The target is a band gap of 4.21 eV, within 0.10 eV, among 12 crystals that contain aluminium. Each candidate is calculated separately with PW91 in Quantum ESPRESSO. Relaxation of the structures was done separately, with PBEsol. For all candidates the mean atomic mass is known beforehand:

| candidate | mean atomic mass (u) |
|---|---|
| Al4Sb3P (P-43m) | 63.0 |
| Sc2Al3GaN6 (Cm) | 27.1 |
| Al2GaAs2P (Cm) | 50.8 |
| AlPt (P2_13) | 111.0 |
| AlInO3 (P6_3/mmc) | 38.0 |
| AlAs (Pa-3) | 51.0 |
| La2Al3Ga3Pd2Pt2 (P-3m1) | 97.6 |
| AlGaIn2As2P2 (C2) | 67.3 |
| TiAl2 (I4/mmm) | 33.9 |
| AlGaIn2N4 (Pm) | 47.8 |
| Al5InN6 (C2/m) | 27.8 |
| AlN (wurtzite) | 20.5 |

Earlier results for crystals that contain aluminium show that those with a higher mean atomic mass mostly have lower values of band gap. This guides the choice.

The first result, for Al2GaAs2P, is 1.43 eV. Too low. Moving to a lower mean atomic mass, the next candidate is AlN (20.5 u), which yields 4.19 eV. This is the crystal that was looked for, and the search ends.